For CaMgSO (R3m), we search for the pressure that gives a density of 3.07 g/cm³ within 0.01 g/cm³, using PET-OMat-S in UPET. A run is possible at 0, 2.5, 5 and 7.5 GPa, and at no setting in between or beyond.

Starting at 7.5 GPa, the calculation gives 3.15 g/cm³. The current value is too high, and pressure raises the density. The search therefore continues with 5 GPa, where it finds 3.08 g/cm³. The result is close enough to the target, and no further run is needed.